At which share of Te replaced by Se does the lattice parameter c of Bi2Te3 (R3m) come to 10.1166 Å, within 0.0400 Å? This is determined below with SevenNet-0+D3(BJ) in SevenNet. The settings considered here are restricted to 0, 33.3, 66.7, 83.3 and 100 %.

The first run, at 100 %, yields 9.9107 Å. The first calculation used the setting at one end of the range and gave a value below the target. The search was accordingly restricted to the remaining side, where 83.3 % yielded 10.1291 Å. This lies within the tolerance, and the search was concluded after two runs.